At which biaxial strain in the (001) plane does the density of states near the Fermi level of AgMo (P4/mmm) reach 0.71 states/eV per atom, within 0.01 states/eV per atom? We answer this with PBEsol calculations in the unnamed code. Our calculations admit no settings other than -1.2, 0, +1.2 and +2.4 %.

The first run, at +2.4 %, gives 0.75 states/eV per atom.

An extreme setting starts the search, and its result exceeds the target. This leaves candidates on one side only. Among them, +1.2 % comes next and gives 0.71 states/eV per atom.

The value falls within the tolerance, which concludes the search.